One at a time, candidates from 10 crystals that contain magnesium are calculated with PET-OMat-S in UPET 0.3.1, until one shows a mean nearest-neighbour distance of 2.821 Å within 0.030 Å.

The mean atomic mass of each candidate is already known and is listed below:

| candidate | mean atomic mass (u) |
|---|---|
| Mg2ZrTiS6 (R3) | 38 |
| MgZn3O4 (Pmm2) | 36 |
| MgZn3O4 (Pm-3m) | 36 |
| KMgF3 (cubic perovskite) | 24 |
| Mg2ZnCdS4 (P3m1) | 44 |
| MgZnCd2O4 (P3m1) | 47 |
| CaMgScGe2 (Cmmm) | 51 |
| Ba2Mg3ZrHfCo2 (Pm) | 82 |
| Ba2MgHgO4 (P4/mmm) | 70 |
| Li2Mg3Au (P-3m1) | 47 |

The choice is guided by a trend seen in earlier results for crystals that contain magnesium: those with a higher mean atomic mass mostly show a larger mean nearest-neighbour distance.

First, Mg2ZrTiS6 is calculated. Its mean nearest-neighbour distance is 2.472 Å. That is too low, so a crystal with a higher mean atomic mass comes next: CaMgScGe2, whose mean atomic mass is 51 u. It gives 2.757 Å. Since the value is too low, the search turns to a higher mean atomic mass, choosing Ba2MgHgO4 (70 u). It gives 2.198 Å. The result for Ba2MgHgO4 moved away from the target, against the rule of thumb, so the mean atomic mass is not all that counts. The search continues. Since the value is too low, the search turns to a higher mean atomic mass, choosing Ba2Mg3ZrHfCo2 (82 u). It gives 2.824 Å. With this result the target is met, and the search among the crystals is complete.